Setting the volume per atom of Si3Ge (Fmm2) by varying the strain along [001] under uniaxial stress

The task is to find the strain along [001] under uniaxial stress at which Si3Ge (Fmm2) has a volume per atom of 22.259 Å³, to within 0.006 Å³. Each run uses SevenNet-l3i5 in SevenNet 0.13.0. Runs can only be done at -1.5, -1, -0.5 and 0 %. Nothing in between is available.

A first run at -1.5 % gives a value of 22.184 Å³. We know that stretching a crystal usually gives it more volume. With the value so far too low, the next setting to try is -1 %. It gives 22.222 Å³. A straight line through the last two runs reaches the target at about -0.51 %. The nearest available setting is -0.5 %, which gives 22.261 Å³. This meets the tolerance, which ends the search after three runs.